Goal: find which of 10 crystals of space group R3m has a band gap of 0.994 eV, within 0.040 eV. We calculate the band gap one candidate at a time with LDA in VASP 6.6.1. The crystal structures were relaxed beforehand with r2SCAN.

Known mean atomic mass values for the candidates:

```
candidate,mean atomic mass (u)
Al2GaIn2P5,50.82
Ga4In3As7,81.99
ZnSiN2,30.37
In2AsP,83.88
GaAl3N4,25.84
InCdSbS,95.26
Zr2Si3Ge3C2,50.86
Si3Ge3Sn2C2,56.36
ZnAlAsS,49.84
K4CdAsP,53.53
```

In earlier results for crystals of space group R3m, those with a higher mean atomic mass mostly showed a smaller band gap. So we lean on the mean atomic mass when choosing.

Run 1 is ZnAlAsS, and the band gap comes out as 1.108 eV.

Too high, so we chose Zr2Si3Ge3C2, with a higher mean atomic mass of 50.86 u. It gives 0.000 eV.

Below target. Next is Al2GaIn2P5, with a lower mean atomic mass (50.82 u). Result: 0.985 eV.

Al2GaIn2P5 meets the target with 0.985 eV, after three runs.